Searching crystals of space group P4/mmm for a target elastic constant C12

Calculations with PBEsol in VASP 6.6.1, made for one candidate at a time, are to find which of 13 crystals of space group P4/mmm has an elastic constant C12 of 86.26 GPa, within 6.00 GPa. For each candidate the volume per atom is already known from earlier work of this kind and appears in the table that follows.

```
candidate  volume per atom (Å³)
Hg2Ir                     21.15
Cd3SnTe4                  27.93
Y2GaAg                    22.44
Co2NiIr                   11.43
LuGaIn2                   21.42
SrCaPI                    29.99
AgPt                      15.72
SrHf2SnO6                 13.73
MnHg                      17.20
Rb2CaZnF6                 15.77
In4NiAg                   21.15
Co2RuSi3                  11.08
ZrAlC2                    11.51
```

Since earlier results for crystals of space group P4/mmm mostly pair a larger volume per atom with a lower elastic constant C12, the candidates are chosen accordingly. For Co2RuSi3, the first candidate, the calculated elastic constant C12 is 222.25 GPa. To bring the value down, a crystal with a larger volume per atom is needed. Y2GaAg, with 22.44 Å³, gives 51.07 GPa. The value falls short of the target, so the search moves to a smaller volume per atom, taking Hg2Ir (21.15 Å³). Its result is 37.98 GPa. The result for Hg2Ir moved away from the target, against the rule of thumb, so the volume per atom is not all that counts. The search goes on. To raise the value, a crystal with a smaller volume per atom is needed. AgPt, with 15.72 Å³, gives 111.37 GPa. By a linear estimate, a volume per atom of about 17.58 Å³ should meet the target. Among the remaining crystals, MnHg lies nearest with 17.20 Å³. Its result is 89.29 GPa. This meets the target: MnHg gives 89.29 GPa, close enough to 86.26 GPa.